### Selecting among crystals of space group Cm by Debye temperature

The goal is a Debye temperature of 566.33 K, within 20.00 K, and the candidates are 9 crystals of space group Cm. Calculations with PET-MAD-S 1.6 in UPET are done for one candidate at a time.

Previous calculations provide the volume per atom for all candidates, summarised here.

<table>
<tr><th>candidate</th><th>volume per atom (Å³)</th></tr>
<tr><td>Li2HgSiTeSe3</td><td>25.58</td></tr>
<tr><td>Ti2TaNbSi8</td><td>14.34</td></tr>
<tr><td>HfSi3Ge2N8</td><td>9.67</td></tr>
<tr><td>Hf2Ti2SeS7</td><td>21.66</td></tr>
<tr><td>MgCdSn3Se5</td><td>25.40</td></tr>
<tr><td>Mg10Al3Cd</td><td>21.36</td></tr>
<tr><td>Zr3NbMo2N6</td><td>11.47</td></tr>
<tr><td>AlInP2</td><td>23.00</td></tr>
<tr><td>AlInSbN</td><td>20.10</td></tr>
</table>

Earlier results for crystals of space group Cm show that those with a larger volume per atom mostly have a lower Debye temperature. This guides the choice of candidates.

The first candidate is MgCdSn3Se5, and its Debye temperature comes out at 148.99 K. That is too low. A candidate with a smaller volume per atom is needed, so Zr3NbMo2N6 (11.47 Å³) comes next and gives 646.72 K. A linear estimate from the last two results places the target near a volume per atom of 13.72 Å³. The closest remaining candidate is Ti2TaNbSi8 (14.34 Å³), which gives 556.11 K. The result lies within the tolerance, which makes this the crystal the search set out to find.